We want the biaxial strain in the (0001) plane that brings the volume per atom of NaLiTaNbO6 (R3) to 11.877 Å³. A deviation of up to 0.030 Å³ is accepted. The runs use PBE, in VASP. The available settings are 0, +1.2, +2.4 and +3.6 %. No others can be run.

We start at 0 %. The result is 11.683 Å³. The result so far is too low. Physics gives a guide here: stretching a crystal usually gives it more volume. Following it, we choose +2.4 % and obtain 12.107 Å³. From the last two runs, a linear estimate gives roughly +1.1 %. The closest setting we can use is +1.2 %. There the value is 11.888 Å³. The target is met, so the search finishes.

For reference, the runs are set out below in the order in which they were done.

| strain (%) | volume per atom (Å³) |
|---|---|
| 0 | 11.683 |
| 2.4 | 12.107 |
| 1.2 | 11.888 |